## Determination of the biaxial strain in the (001) plane at which Y2O3 (Ia-3) attains a specified mean nearest-neighbour distance

The biaxial strain in the (001) plane at which the mean nearest-neighbour distance of Y2O3 (Ia-3) reaches 2.259 Å, within 0.001 Å, is sought. It is determined by calculations with PBE in Quantum ESPRESSO 7.5. The available settings are restricted to -1.5, -1, -0.5 and 0 %.

The search is begun at 0 %, where 2.263 Å is found.
Because stretching a crystal usually moves its atoms apart, a value that is too high indicates on which side the search should continue. Accordingly, -0.5 % is tried next, and 2.258 Å is obtained.
Agreement with the target within the tolerance is reached, and the search is closed, two runs having been made.
Interpolation between the calculated points places exactly 2.259 Å at roughly -0.400 %.